At which biaxial strain in the (0001) plane does the density of Sc2AlGaO6 (R3) reach 4.55 g/cm³, within 0.01 g/cm³? Calculations with PET-OMAD-S in UPET answer this. The data set covers 0, +1.2, +2.4 and +3.6 % and no other settings.

We start at 0 %. This gives 4.61 g/cm³. So far the result is too high. We know that stretching a crystal usually lowers its density. This points to +1.2 %, which gives 4.54 g/cm³. This matches the target of 4.55 g/cm³ within the tolerance. The search stops after two runs. For exactly 4.55 g/cm³, interpolation between the runs gives about +1.03 %.